**Ga2CuAuO4 (P-6m2): setting the band gap by changing the pressure**

The target is a band gap of 0.675 eV for Ga2CuAuO4 (P-6m2), with a tolerance of 0.005 eV. The pressure is varied, and each setting is calculated with r2SCAN in VASP. Only the values 0, 3, 6 and 9 GPa can be sampled in the calculations.

We start at 6 GPa. The result is 0.707 eV.

The result is above the target. A single run cannot show the direction, so the next run is at 9 GPa. It gives 0.737 eV.

A straight line through the last two runs reaches the target at about 2.8 GPa. The nearest available setting is 3 GPa, which gives 0.675 eV.

This is within the tolerance of the target. The search ends here.